### Selecting a crystal from films that contain oxygen by its electron affinity

The question is which of 15 films that contain oxygen has an electron affinity within 0.2 eV of 5.6 eV. Calculations with AM05 in SIESTA 5.4.2 are made for one candidate after another.

For each candidate, the mean nearest-neighbour distance is available from earlier calculations. The table that follows gives these values.

| candidate | crystal structure | film | mean nearest-neighbour distance (Å) |
|---|---|---|---|
| NbCuO3(100) | C2/m | 5.1 Å | 1.84 |
| GeO2(0001) | P3_221 | 7.6 Å | 1.78 |
| In2O3(0001) | R-3c | 9.8 Å | 2.10 |
| Ta2O5(010) | Cmmm | 6.6 Å | 1.92 |
| AgAsO2(001) | C2 | 6.3 Å | 1.92 |
| ZrHfO4(001) | P2_1 | 10.5 Å | 2.02 |
| ZnO(10-10) | – | 8 Å, O at the surface | 1.91 |
| CsClO3(11-20) | R3m | 12.7 Å | 1.86 |
| RbLaO2(11-20) | R-3m | 5.6 Å | 2.45 |
| LaLuO3(11-20) | P3m1 | 3.7 Å | 2.14 |
| BaO(110) | rock salt | 5.9 Å | 2.66 |
| HfO2(110) | I4_1/amd | 7.1 Å | 1.98 |
| Cu2O(111) | Pn-3m | 7.3 Å | 1.84 |
| Ga2O3(100) | – | 12 Å, Ga at the surface | 1.88 |
| SiO2(0001) | P3_121 | 10.9 Å | 1.61 |

The choice of candidates rests on earlier results for films that contain oxygen. In these, the electron affinity is mostly smaller where the mean nearest-neighbour distance is larger.

1. The first candidate is Ta2O5(010). Its electron affinity comes out as 3.6 eV.
2. Since the result is too low, GeO2(0001) is chosen next for its smaller mean nearest-neighbour distance of 1.78 Å. It yields 5.6 eV.

The target was 5.6 eV, and this result lies within the tolerance. This crystal is therefore the one that was sought.